The aim is to identify which of 10 crystals of space group P-6m2 has a maximum zone-centre phonon frequency without LO shift of 316.86 cm⁻¹ within 20.00 cm⁻¹. Candidates are calculated one after another with PET-MAD-S 1.6 in UPET. Earlier calculations provide the mean nearest-neighbour distance for each candidate. These values are collected below.

\begin{tabular}{lr}
\hline
candidate & mean nearest-neighbour distance (Å) \\
\hline
Mg3BiAs2P & 2.5793 \\
La2HfS2N2 & 2.4850 \\
Rb3BrCl2 & 3.3340 \\
Ta2WCN2 & 2.1876 \\
RhRu3 & 2.6427 \\
Ga2CuSnN4 & 1.9785 \\
Ba2Ag2SeC & 2.7500 \\
Ge2Pb & 2.5700 \\
Ti4InSnC2 & 2.3460 \\
InPd2Sb & 2.7394 \\
\hline
\end{tabular}

Candidates are selected using a trend found in earlier results for crystals of space group P-6m2: those with a larger mean nearest-neighbour distance mostly have a lower maximum zone-centre phonon frequency without LO shift.

The search starts with RhRu3, which gives 239.73 cm⁻¹.

The last result falls short of the target. A candidate with a smaller mean nearest-neighbour distance is therefore calculated: La2HfS2N2 (2.4850 Å), which yields 508.11 cm⁻¹.

Drawing a straight line through the last two points, the target should sit near a mean nearest-neighbour distance of 2.5974 Å. Mg3BiAs2P is nearest among those left, with 2.5793 Å, and comes out at 416.80 cm⁻¹.

The search was concluded without a match after three runs. Based on the results obtained and the rule used to guide the search, the sought crystal is expected to have a mean nearest-neighbour distance between 2.5793 Å and 2.6427 Å, but none of the untried candidates falls within this range. The closest result was obtained for RhRu3, with 239.73 cm⁻¹.